The question was at which biaxial strain in the (001) plane the volume per atom of FeTe (Cmme) would be 21.5 Å³, with a tolerance of 0.1 Å³. It was answered by runs with rev-vdW-DF2 in VASP 6.6.1. Calculations could be carried out only at -2.4, -1.2, 0, +1.2 and +2.4 %.

The search began at +2.4 %, where the calculation gave 22.5 Å³. The result up to this point was too high. Because stretching a crystal usually gives it more volume, the setting was changed to +1.2 %. This gave 22.2 Å³.

A linear estimate from the last two runs gave about −1.6 %, and the calculation was therefore made at −1.2 %, the nearest setting, yielding 21.5 Å³. This was within the tolerance, and the search ended.